A target transverse strain for CdS (zinc blende) and the strain along [001] under uniaxial stress that yields it

Which strain along [001] under uniaxial stress gives CdS (zinc blende) a transverse strain of −0.226 %? A result within 0.040 % counts as a hit. Runs are made with rVV10 in VASP. Settings in between cannot be run. The allowed settings are -1, -0.5, +0.5 and +1 %.

We begin with +1 %. This gives −0.430 %. So far the result is too low. Since a crystal that is stretched in one direction usually shrinks across it, we move to −0.5 %. The result is 0.215 %. A straight line through the last two runs reaches the target at about +0.53 %. The nearest available setting is +0.5 %. It gives −0.215 %. This result matches −0.226 % within the tolerance. So the search is complete.